Task: find the pressure at which the lattice parameter a of ZrN (rock salt) reaches 4.5830 Å, within 0.0030 Å. Each trial is an optB88-vdW calculation in VASP. Keep in mind that calculations are possible at 0, 2.5, 5, 7.5 and 10 GPa only.

Starting at 0 GPa, the result is 4.5971 Å. So far the result is too high, and it is known that pressure usually shortens the lattice parameters. The search therefore continues with 5 GPa and obtains 4.5680 Å. The last two runs, joined by a straight line, point to about 2.4 GPa. At 2.5 GPa, the nearest setting available, the result is 4.5822 Å. With this, the result is within the tolerance and we stop after three runs.